# Search for the pressure that gives AlGa3Sb2N2 (Cm) a target mean nearest-neighbour distance

For AlGa3Sb2N2 (Cm), the pressure is varied until the mean nearest-neighbour distance equals 2.127 Å within 0.001 Å. All runs use PBEsol in VASP 6.6.1. No settings other than 0, 1.5, 3 and 4.5 GPa are available for runs.

At 0 GPa, the first result is 2.140 Å. The value so far is too high. Since pressure usually brings the atoms closer together, 3 GPa was run next. It gave 2.132 Å. A straight line through the last two runs reaches the target at about 4.9 GPa. The nearest available setting, 4.5 GPa, gives 2.127 Å. The target of 2.127 Å is met within the tolerance. The search is complete after three runs.